This record follows a search for the biaxial strain in the (001) plane that brings the volume per atom of GaSb (zinc blende) to 31.2 Å³, within 0.1 Å³. All runs used PW91 in GPAW. Keep in mind that runs exist for 0, +1.5, +3 and +4.5 % only.

The first run, at +1.5 %, gives 30.3 Å³.
Given that the value is too low and that stretching a crystal usually gives it more volume, the appropriate next setting is +3 %. It yields 30.8 Å³.
From a linear estimate based on the last two runs, the target should lie at about +4.2 %. Running at +4.5 %, the closest available setting, gives 31.2 Å³.
With this result the target of 31.2 Å³ is met, and the search ends.